**Looking among films that contain bromine for a set ionisation energy**

Which of 12 films that contain bromine has an ionisation energy of 6.507 eV, to within 0.060 eV? The ionisation energy is calculated with PBEsol in VASP 6.6.1, one candidate at a time. The table lists the band gap for each candidate, taken from earlier calculations.

```
candidate,crystal structure,film,band gap (eV)
Na2BrCl(110),P4/mmm,14.4 Å,4.6
CsKBr2(11-20),P-3m1,7.1 Å,3.9
RbKIBr(110),P4/mmm,10.4 Å,4.1
KBrO4(001),I4_1/a,9.8 Å,3.3
Na4TlBrCl4(11-20),R-3m,6.1 Å,2.8
Zn6As3BrCl2(10-10),P31m,6.2 Å,1.4
KSn2AsBr2(11-20),P-6m2,6.3 Å,0.2
K2BrCl(11-20),R-3m,6.8 Å,3.9
Na3BrCl2(110),I4/mmm,8.6 Å,4.7
Zr3Si3Br2N6F4(010),–,"7 Å, Br at the surface",2.8
InBr(010),Cmcm,6.0 Å,2.3
Li2BrF(11-20),–,"8 Å, F at the surface",4.9
```

Earlier results for films that contain bromine show that those with a larger band gap mostly have a higher ionisation energy. This guides the choice here, though the rule is drawn from films that contain bromine only.

The search starts with Na4TlBrCl4(11-20), whose ionisation energy comes out at 5.441 eV.

Below the target, so the search moves to a larger band gap. Na3BrCl2(110), with 4.7 eV, gives 6.524 eV.

That result meets the target of 6.507 eV, and the search stops after two runs.